Calculations with SevenNet-l3i5 in SevenNet 0.13.0 are performed on one candidate at a time to find which of 14 crystals of space group P2/m that contain oxygen has a maximum zone-centre phonon frequency without LO shift of 617.55 cm⁻¹, within 7.00 cm⁻¹.

For each candidate, the bulk modulus obtained in earlier calculations is given in the table below.

```
candidate	bulk modulus (GPa)
HfZn4SnO8	149.04
TaNb3O8	204.31
HfIrRu2O8	251.22
AlGaSnO5	149.62
Mg2ZnCd3O6	112.58
Mg4GaCuO6	136.48
Hf2TiTaO8	184.75
TiTa2RuO8	227.84
HfTi2SiO8	223.95
Na3Co3GeO8	109.81
AlAgSb4O12	125.38
Hf2TiNbO8	212.70
InCu7O4	64.06
TiRu3O8	234.05
```

Among crystals of space group P2/m that contain oxygen, a higher bulk modulus has been found in earlier results to go mostly with a higher maximum zone-centre phonon frequency without LO shift, and the selection was guided accordingly.

For AlAgSb4O12, the first crystal calculated, the maximum zone-centre phonon frequency without LO shift comes out as 666.53 cm⁻¹.

This result is too high, so a crystal with a lower bulk modulus is taken next: Na3Co3GeO8, with a bulk modulus of 109.81 GPa. It gives 644.73 cm⁻¹.

To lower the result, a crystal with a lower bulk modulus is selected: InCu7O4 (64.06 GPa). Its calculation yields 616.36 cm⁻¹.

This crystal is therefore the one that was sought, and the search was concluded after three runs.